Runs with GLLB-SC in GPAW 26.7.0 are used to pin down the share of S replaced by Se at which the band gap of BiSbS3 (single layer) equals 1.325 eV, to within 0.009 eV. The crystal structures had been relaxed beforehand with PBE. The set-up allows 0, 33.3, 50, 83.3 and 100 % only, so any answer has to come from one of these.

Starting at 83.3 %, the result is 1.263 eV. The value is below the target. With only one point the direction is unknown, so we try 50 %, which gives 1.264 eV. The value moved towards the target without reaching it, so we go further, to 33.3 %, and get 1.327 eV. That is within the tolerance of the target, so the search stops here after three runs.